# Adjustment of biaxial strain in the (001) plane to reach the required minimum direct gap of NiF2 (rutile)

The task was to find the biaxial strain in the (001) plane at which the minimum direct gap of NiF2 (rutile) reached 1.21 eV, within 0.01 eV. This was determined with PBEsol calculations in GPAW. Only the settings -2.4, -1.2, 0, +1.2 and +2.4 % were available for runs.

Run one was done at 0 % and gave 1.15 eV. Too low. A further run at -2.4 % was made to establish the direction and returned 1.21 eV. This satisfied the target value, 1.21 eV, within the tolerance. The search was stopped after two runs.